The task was to set the strain along [001] under uniaxial stress so that SnP (rock salt) had a volume per atom of 20.76 Å³, within 0.03 Å³. Calculations with PBEsol in VASP answered it. The available settings were -4.5, -3, -1.5 and 0 %. No others could be used.

The first run was at 0 %. It gave 20.98 Å³. We had a value that was too high. The physics was clear: stretching a crystal usually gives it more volume. So −3 % came next. Its result was 20.55 Å³.

We drew a straight line through the last two results. It hit the target near −1.5 %. We ran the closest setting, −1.5 %, and got 20.78 Å³. The target was 20.76 Å³, and this result fell within the tolerance. The search ended.

All runs described above are collected here, in the order in which they were done.

| strain (%) | volume per atom (Å³) |
|---|---|
| 0 | 20.98 |
| −3 | 20.55 |
| −1.5 | 20.78 |